For HfMoCN (P3m1), I want to know at which thickness of a film with (11-20) faces the work function equals 4.058 eV to within 0.003 eV. I run VASP 6.6.1 with PBEsol at a series of settings to find out. I can only run calculations at the following settings: 4.5, 5.9, 7.4 and 8.9 Å.

At 4.5 Å I get 3.865 eV. First run: extreme setting, value too low. Remaining settings lie on one side. Run at 7.4 Å gives 4.059 eV. That result, 4.059 eV at 7.4 Å, is close enough to 4.058 eV, and the search ends here after two runs.